For CsHgF3 (cubic perovskite), the biaxial strain in the (111) plane is varied until the density reaches 6.861 g/cm³ within 0.008 g/cm³, with each run calculated by PBEsol in VASP. At settings other than -3.6, -2.4, -1.2 and 0 %, no runs could be done.

A first run at 0 % results in 6.754 g/cm³. Up to this point the value was too low. It is known that stretching a crystal usually lowers its density, so the search moved to -1.2 % and obtained 6.808 g/cm³. A straight line through the last two runs reaches the target at about -2.4 %. The nearest available setting is -2.4 %, which gives 6.863 g/cm³. This is within the tolerance, so the search ended after three runs.